Which strain along [100] under uniaxial stress brings the volume per atom of Ga3InSe4 (Cm) to 25.99 Å³, within 0.02 Å³, was established by successive PBE+D3(BJ) calculations with GPAW. Calculations are available only at 0, +0.75, +1.5 and +2.25 %, so the search is confined to these settings.

Starting at 0 %, the calculation gives 25.71 Å³. Because stretching a crystal usually gives it more volume, a result that is too low points to the side of the range where +1.5 % lies, and the run at that setting gave 26.00 Å³. The target is thus reached at +1.5 %, where the calculation gives 26.00 Å³. By interpolation, the value would equal 25.99 Å³ precisely at approximately +1.448 %.